# Tuning Cd3Te2Se (P3m1) to a wanted density by varying the strain along [0001] under uniaxial stress

To find the strain along [0001] under uniaxial stress that brings the density of Cd3Te2Se (P3m1) to 5.88 g/cm³ (within 0.01 g/cm³), I ran a series of bond-order calculations with LAMMPS. The choice is limited to -3.6, -2.4, -1.2 and 0 %, so any answer has to be one of those.

At 0 % the result is 5.85 g/cm³. At this point the result is too low. The physics helps here: stretching a crystal usually lowers its density. So −1.2 % is the sensible next step, and it returns 5.89 g/cm³. The result is within the tolerance around the target, which ends the search after two runs. Interpolated between the runs, the setting for exactly 5.88 g/cm³ is about −0.90 %.